Here the question is which crystal among 8 crystals that contain silver reaches a band gap of 0.468 eV, within 0.060 eV. We calculate the band gap candidate by candidate with AM05 in SIESTA. The structures entering these calculations come from an earlier relaxation with HSE06. For each candidate we already know the mean atomic mass, as listed below.

<table>
<tr><th>candidate</th><th>structure</th><th>mean atomic mass (u)</th></tr>
<tr><td>GaAgTe2</td><td>I-42d</td><td>108.2</td></tr>
<tr><td>Ag2MoO4</td><td>spinel</td><td>53.7</td></tr>
<tr><td>ZnAg2SiS4</td><td>I-4</td><td>54.7</td></tr>
<tr><td>GaCd2AgSe4</td><td>I-42m</td><td>89.8</td></tr>
<tr><td>GaInCd4Ag2Se8</td><td>Amm2</td><td>92.6</td></tr>
<tr><td>InCd2AgSe4</td><td>I-42m</td><td>95.4</td></tr>
<tr><td>AlAgO2</td><td>P6_3/mmc</td><td>41.7</td></tr>
<tr><td>AlGaAg2Te4</td><td>Pc</td><td>102.9</td></tr>
</table>

Earlier results for crystals that contain silver show that those with a higher mean atomic mass mostly have a smaller band gap, and we use this to guide the choice of candidates.

The calculation for GaInCd4Ag2Se8, our first candidate, yields 0.388 eV. That falls short of the target, so we move to GaCd2AgSe4, which has a lower mean atomic mass of 89.8 u. The calculation gives 0.507 eV. This is the crystal we wanted, found after two runs.